Search over biaxial strain in the (0001) plane for a target mean nearest-neighbour distance in BN (P6_3/mmc)

The aim is to find the biaxial strain in the (0001) plane that brings the mean nearest-neighbour distance of BN (P6_3/mmc) to 1.48 Å, within 0.01 Å. We answer this with r2SCAN+rVV10 in VASP 6.6.1. The available settings are limited to -2.4, -1.2, 0, +1.2 and +2.4 %.

The first run, at -1.2 %, gives 1.43 Å. We know that stretching a crystal usually moves its atoms apart. As the present value is too low, the search continues with +1.2 % and obtains 1.46 Å. A straight line through the last two runs reaches the target at about +2.8 %. The nearest available setting is +2.4 %, which gives 1.48 Å. This satisfies the tolerance, and the search concludes.